## Search over pressure for the target lattice parameter a of CdSe (zinc blende)

For CdSe (zinc blende), we vary the pressure and calculate the lattice parameter a with PET-OMAD-S in UPET until it meets 5.979 Å, within 0.010 Å. Only the settings 0, 2, 4, 6 and 8 GPa are available for runs.

At 0 GPa, the first calculation yields 6.084 Å. The current result is too high, and pressure usually shortens the lattice parameters. The next run therefore uses 2 GPa and yields 6.011 Å. The result moves toward the target but falls short, so we continue to 4 GPa and obtain 5.950 Å. Between 2 GPa and 4 GPa there is no further setting, and the target of 5.979 Å sits between their results. Neither is within the tolerance. The search reports 4 GPa as the closest, at 5.950 Å, and estimates by a straight line that the target lies near 3.0 GPa.

The runs described above appear below in the order in which they were carried out.

| pressure (GPa) | a (Å) |
|---|---|
| 0 | 6.084 |
| 2 | 6.011 |
| 4 | 5.950 |